Setting the volume per atom of Pt (fcc) by uniaxial strain along z

I ran PBEsol in the unnamed code to find the uniaxial strain along z at which Pt (fcc) reaches a volume per atom of 15.13 Å³. The tolerance was 0.03 Å³. The settings available to me are -3, -2.5, -2, -1.5, -1, -0.5, 0, +0.5, +1, +1.5, +2, +2.5 and +3 %, and nothing in between.

At 0 %, the first result is 15.06 Å³. Right now the value is too low. Since stretching a crystal usually gives it more volume, I moved to +1 %. The value there is 15.21 Å³. The linear estimate from the last two runs is about +0.47 %. I used +0.5 %, the closest setting, and got 15.13 Å³. That is close enough to the target of 15.13 Å³, and I stopped there.